**Finding the biaxial strain in the (100) plane that gives Ga5InSe4S2 (Cm) the wanted band gap**

This entry tracks the search for the biaxial strain in the (100) plane that brings the band gap of Ga5InSe4S2 (Cm) to 0.68 eV, within 0.02 eV, using PBE+D3(BJ) calculations in VASP. Keep in mind that results exist only at 0, +1.2, +2.4 and +3.6 %.

A first calculation at 0 % comes out at 0.88 eV. An extreme setting was tried first. The value there is too high. Only one direction is left open. Setting +2.4 % is run next. It yields 0.71 eV. Since the last step helped but not enough, we push on to +3.6 %, which gives 0.62 eV. The results for +2.4 % and +3.6 % bracket the target of 0.68 eV, and there is no setting between them. Neither is within the tolerance, so the search stops without a match. The nearest result is 0.71 eV, from +2.4 %. Connecting the two results by a straight line, the target is met at about +2.8 %.